A screen of crystals that contain chlorine for a given volume per atom

This record asks which of 11 crystals that contain chlorine has a volume per atom of 23.92 Å³, to within 0.20 Å³. The volume per atom is calculated for one candidate at a time with PBE in VASP 6.6.1. The mean atomic mass of each candidate is already known and is listed below.

```
candidate,structure,mean atomic mass (u)
NaCl,P1,29
LiCl,I4/mcm,21
Li3ScCl3,P6_3mc,25
Al2SiCl2,I4/mmm,31
WCl2F4,P4_2/mnm,47
WTe3Cl2,P4/mmm,106
SnCl,R-3m,77
LiCl,zinc blende,21
AgBiSCl2,Cmcm,84
RbHfCl5,P4/mmm,63
WH3Cl4,I4/m,41
```

Earlier work on crystals that contain chlorine suggests that their mean atomic masses and volumes per atom mostly rise together, a higher mean atomic mass going with a larger volume per atom. That guided the selection here.

Starting with LiCl (I4/mcm), the calculated volume per atom is 22.52 Å³. The value is below the target, so Li3ScCl3 is chosen for its higher mean atomic mass of 25 u. Its result is 20.01 Å³. Against expectation, Li3ScCl3 took the result away from the target. Clearly more than mean atomic mass is involved. The search proceeds with the remaining candidates. To bring the value up, a candidate with a higher mean atomic mass is needed. WCl2F4, whose mean atomic mass is 47 u, gives 23.91 Å³. That matches 23.92 Å³ closely enough, so the search stops after three runs.